### Adjusting biaxial strain in the (001) plane to reach a chosen density in GaIn3As4 (P-43m)

Aim: find the biaxial strain in the (001) plane at which the density of GaIn3As4 (P-43m) reaches 5.33 g/cm³, within 0.01 g/cm³. Calculations with PBE+D3 in VASP answer this. The available settings are -1.5, 0, +1.5 and +3 %. No other setting can be run.

Start at 0 %. The run gives 5.40 g/cm³. The value so far is too high. Since stretching a crystal usually lowers its density, the next setting is +3 %. It gives 5.27 g/cm³. From the last two runs, a straight line puts the target at about +1.6 %. At +1.5 %, the closest setting, the run gives 5.33 g/cm³. This is close enough. The search stops.